The task: find the biaxial strain in the (0001) plane at which Ge5Sn3 (P3m1) has a density of 5.193 g/cm³, give or take 0.008 g/cm³. Each trial is a PET-OMat-S calculation run in UPET. For this exercise, a calculation can be done at -1, -0.5, 0, +0.5 and +1 %, but not in between or beyond these values.

The first run, at 0 %, gives 5.234 g/cm³. The value so far is too high. Since stretching a crystal usually lowers its density, the next setting should be +1 %. It gives 5.150 g/cm³.

Using a linear estimate through the last two points gives about +0.49 %. The nearest setting is +0.5 %, and there the value is 5.192 g/cm³. That is within the tolerance of the target, so no further runs are needed.

All of the runs so far are collected in the following table, listed in the order they were made.

```
strain (%)  density (g/cm³)
0                     5.234
1                     5.150
0.5                   5.192
```